The question is at which thickness of a film with (110) faces the density of states near the Fermi level of Zr2Cu (I4/mmm) comes to 1.00 states/eV per atom to within 0.03 states/eV per atom. It is answered by calculations with PBEsol in Quantum ESPRESSO 7.5. The available settings are limited to 4.5, 6.8, 9 and 11.3 Å, and each run uses one of these.

An initial run at 6.8 Å returns 1.36 states/eV per atom.

The result lies above the target. A single run cannot indicate the direction of change, so a second is made at 4.5 Å, returning 1.56 states/eV per atom.

The result moved away from the target, so the direction is reversed and 9 Å is tried, yielding 1.29 states/eV per atom.

The step went in the right direction but not far enough, so the next run is at 11.3 Å, further on. It gives 1.01 states/eV per atom.

The result agrees with the target of 1.00 states/eV per atom to within the tolerance, so the search is complete after four runs.